The task in this exercise is to find the pressure that brings the lattice parameter a of AuBiH4 (Cmmm) to 6.676 Å, to within 0.006 Å, using optB88-vdW as implemented in SIESTA. Calculations are available only at the following settings: 0, 1, 2 and 3 GPa.

At 0 GPa, the first result is 6.721 Å. Recall that pressure usually shortens the lattice parameters. The value so far being too high, the next run takes 2 GPa, and the result is 6.634 Å. Fitting a straight line to the last two results puts the target at roughly 1.0 GPa. Running at 1 GPa, the nearest setting, gives 6.676 Å. Since this result is within the tolerance of the target, no further run is needed.